To find the share of Li replaced by Na at which Li2O (antifluorite) has a band gap of 4.930 eV (within 0.100 eV), I ran PBEsol calculations in FLEUR MaX-R8.1. We can run the calculations at 0, 25, 62.5, 87.5 and 100 % and at no other setting.

At 25 %, the first calculation gives 3.793 eV. The value is below the target. With a single point the direction is unknown, so I tried 87.5 % next, which gives 2.136 eV.

This step took the value away from the target, so the next setting is 0 %, in the other direction. It gives 4.877 eV. The value is acceptably close to 4.930 eV, so no further runs are needed.